A worked search: the minimum direct gap of sheets that contain selenium

In this example we had 14 sheets that contain selenium and wanted to find one with a minimum direct gap of 0.427 eV, within 0.040 eV. We calculated the minimum direct gap with rev-vdW-DF2 in VASP 6.6.1, one candidate at a time. Earlier calculations had given us the mean nearest-neighbour distance for each candidate. The table below lists them.

```
candidate                          form  mean nearest-neighbour distance (Å)
Hf4Se3S5                   single layer                                2.569
GaIn3Se3S                  single layer                                2.559
Sb2Se3                     single layer                                2.729
W3TeSe2S3                  single layer                                2.484
Ga2Se5                     single layer                                2.445
ZrSeS                          3 layers                                2.608
MoSe2        parallel, Se over a hollow                                2.538
In6TeSe2S3                 single layer                                2.603
Ge5Sn3Se4S4                single layer                                2.532
Ge2Sn2TeSe3                    2 layers                                2.710
Ge2Bi2Se5                      2 layers                                2.846
Mo2SeS3                    single layer                                2.427
Ga2InSe3                       2 layers                                2.525
Al8Te2Se3S3                    2 layers                                2.443
```

We used a trend seen in earlier results for sheets that contain selenium: those with a larger mean nearest-neighbour distance mostly had a smaller minimum direct gap. This guided which candidate we picked.

1. The first candidate was Ga2InSe3, and its minimum direct gap came out as 1.126 eV.
2. Too high. We moved to a crystal with a larger mean nearest-neighbour distance and chose Sb2Se3, at 2.729 Å. Its result was 0.856 eV.
3. The result was above the target. We therefore picked Ge2Bi2Se5, with a larger mean nearest-neighbour distance of 2.846 Å, and got 0.424 eV.

This was the crystal we had been looking for, so the search stopped here.